The question here is at which biaxial strain in the (100) plane the band gap of WMoTe2S2 (Cm) comes to 0.75 eV, to within 0.01 eV. Calculations with rev-vdW-DF2 in Quantum ESPRESSO 7.5 are used to find it. For this question, results are available only for -0.75, 0, +0.75 and +1.5 %.

A first run at -0.75 % gives a value of 0.92 eV.

Too high at the first, end-of-range setting. That leaves settings on one side only. The next, 0 %, gives 0.84 eV.

A straight line through the last two runs reaches the target at about +0.84 %. The nearest setting available is +0.75 %, which gives 0.74 eV.

This is within the tolerance, so the search ends here.